**Finding the share of Ge replaced by Si at which Ge2N2O (Cmc2_1) has a desired formation energy**

To establish the share of Ge replaced by Si at which the formation energy of Ge2N2O (Cmc2_1) equaled −1.615 eV/atom to within 0.050 eV/atom, a series of PBE calculations was run in CP2K 2026.2. Only the settings 0, 25, 50, 75 and 100 % were available for the calculations.

The first run, at 75 %, gave −1.305 eV/atom.

The result exceeded the target. Since one run could not indicate the direction, a further run followed at 25 %, which gave −0.755 eV/atom.

Reversing the direction of the last step, a run at 100 % gave −1.580 eV/atom.

The result was accordingly accepted as matching the target of −1.615 eV/atom, and the search was stopped.